To establish the pressure at which the volume per atom of YSc4GaN6 (P4mm) equaled 11.38 Å³ to within 0.03 Å³, a series of PET-MAD-S 1.6 calculations was run in UPET. Only the settings 0, 3, 6 and 9 GPa were available for the calculations.

A first calculation was performed at 0 GPa and yielded 11.74 Å³. The next step followed from the fact that pressure lowers the volume per atom. Given that the value so far was too high, 3 GPa was evaluated and produced 11.54 Å³.

A straight line through the last two runs reached the target at about 5.4 GPa. The nearest available setting, 6 GPa, gave 11.37 Å³. The target of 11.38 Å³ was thus met within the tolerance, and no further runs were made.